The question is at which biaxial strain in the (001) plane the maximum zone-centre phonon frequency without LO shift of TaC (rock salt) reaches 641 cm⁻¹, within 5 cm⁻¹. This is answered by calculations with PBE in VASP. Calculations can be carried out at -3, -2, -1 and 0 % only.

Starting at 0 %, the result is 538 cm⁻¹. A result that is too low at the edge of the range leaves only one direction open. Accordingly, -1 % was chosen next, giving 571 cm⁻¹. A straight line through the last two runs reaches the target at about -3.1 %. The nearest available setting is -3 %, which gives 641 cm⁻¹. The target is reached at -3 %, where 641 cm⁻¹ is obtained. This took three runs.